Which of the crystals of four elements has the wanted minimum direct gap

This entry searches 10 crystals of four elements for one whose minimum direct gap is 0.6 eV to within 0.1 eV. Candidates are calculated one after another with PBE, using GPAW. Structural relaxation was done separately, with PBEsol, prior to the calculations reported here. The following table lists the candidates with the mean atomic mass of each, taken as known.

\begin{tabular}{lr}
\hline
candidate & mean atomic mass (u) \\
\hline
Al2GaBN4 (P3m1) & 23.82 \\
MgZnPbS3 (P3m1) & 65.51 \\
Al5InAs4P2 (Pmm2) & 50.95 \\
K2TaNbO6 (Amm2) & 44.80 \\
Cs4NiPdBi4 (C2/m) & 153.27 \\
InAgSeS (Cc) & 83.43 \\
MgZnSeS (R3m) & 50.18 \\
SrZnAsI (Pmm2) & 88.71 \\
KScTi2O6 (Amm2) & 27.58 \\
AlGa2In3N6 (P3m1) & 49.58 \\
\hline
\end{tabular}

The choice is guided by earlier results for crystals of four elements, in which the minimum direct gap mostly falls as the mean atomic mass rises.

The calculation for Al2GaBN4, the first candidate, yields a minimum direct gap of 3.5 eV. As the result is too high, the search moves to a higher mean atomic mass and takes SrZnAsI (88.71 u), which comes out at 1.5 eV. Since the result lies above the target, the next candidate should have a higher mean atomic mass. The crystal Cs4NiPdBi4, with 153.27 u, gives 0.3 eV. The search ends here without a match. Taken together, the results so far and the rule that guided the search place the mean atomic mass of the wanted crystal between 88.71 u and 153.27 u, yet none of the untried candidates falls in that range. The closest value found was that of Cs4NiPdBi4, at 0.3 eV.